## Matching a wanted substitution energy across aluminium-doped crystals

The task: find one of 10 aluminium-doped crystals whose substitution energy is -0.5 eV, within 0.1 eV. We calculate candidates one by one with PET-OMAD-S in UPET 0.3.1. Earlier work gives us the change in volume per atom for all candidates. The table collects them.

```
candidate  crystal structure                      defect  change in volume (%)
In4AsP3                  R3m  Al-doped, cell of 32 atoms                  -1.4
Si5Ge3                    Cm  Al-doped, cell of 32 atoms                   0.5
Si2GeSn                P-4m2  Al-doped, cell of 32 atoms                   0.5
CoNi2Si6                Immm  Al-doped, cell of 36 atoms                   0.4
Pt3Pb             Cu3Au type  Al-doped, cell of 32 atoms                  -1.6
PtSn2               fluorite  Al-doped, cell of 24 atoms                  -1.6
Ti4Si5Ge3                 C2  Al-doped, cell of 36 atoms                   0.1
WMoSi4C6                P3m1  Al-doped, cell of 48 atoms                   0.8
Ti2Sn               P6_3/mmc  Al-doped, cell of 36 atoms                  -0.7
CaRu4Sn6               I-42m  Al-doped, cell of 33 atoms                  -0.8
```

Earlier results for aluminium-doped crystals show that those with a larger change in volume per atom mostly have a higher substitution energy. We use this to guide the choice. The search begins with Al-doped Si2GeSn, at a substitution energy of 0.1 eV. The result lies above the target. The next candidate needs a smaller change in volume per atom. We take Al-doped Ti4Si5Ge3 (0.1 %) and get 0.2 eV. Against expectation, Al-doped Ti4Si5Ge3 takes us further from the target. Other factors besides the change in volume per atom matter. We keep searching. We need a lower value, so we move to a smaller change in volume per atom. Al-doped CaRu4Sn6 has -0.8 % and gives 0.1 eV. This is too high. So we pick a crystal with a smaller change in volume per atom: Al-doped In4AsP3, with -1.4 %. It gives -0.6 eV. So this crystal is the one we want. The search ends.